Tuning the density of Hf3P2S3 (P-62m) by strain along [11-20] under uniaxial stress

This search finds the strain along [11-20] under uniaxial stress for which Hf3P2S3 (P-62m) reaches a density of 7.416 g/cm³, with a tolerance of 0.005 g/cm³. Runs use SevenNet-l3i5 in SevenNet. Runs are possible only at 0, +1.2, +2.4 and +3.6 %.

The search begins at 0 %, with a result of 7.447 g/cm³. The value is too high. Since stretching a crystal usually lowers its density, the next run uses +1.2 %, which gives 7.414 g/cm³. That meets the target within the tolerance. The search stops here after two runs. By interpolation, the setting for exactly 7.416 g/cm³ is about +1.13 %.